A crystal of required Fermi velocity, sought among crystals that contain rhodium

This entry seeks a crystal with a Fermi velocity of 6.05 ×10⁵ m/s, within 0.20 ×10⁵ m/s, among 9 crystals that contain rhodium. Each candidate is calculated in turn with TM, using VASP. Each candidate's mean atomic mass, known beforehand, is given in the table below.

```
candidate	mean atomic mass (u)
RhIr (R-3m)	147.56
RhIrWMo (Pmmm)	143.73
TaRh3 (Cu3Au type)	122.42
PtRhSi (half-Heusler)	108.69
Cu3Rh (Cmmm)	73.39
NbPtRh2 (P4/mmm)	123.45
CuRh2 (I4/mmm)	89.79
TiRh (P4/mmm)	75.39
AlCuRh2 (P4/mmm)	74.09
```

In earlier results for crystals that contain rhodium, those with a higher mean atomic mass have mostly shown a higher Fermi velocity. The search makes use of this.

The first calculation, for NbPtRh2, yields 3.71 ×10⁵ m/s. With the result below the target, RhIr follows, having a mean atomic mass of 147.56 u, which is higher. Its result is 6.09 ×10⁵ m/s. With the target of 6.05 ×10⁵ m/s met within the tolerance, the search ends here, after two runs, with this crystal.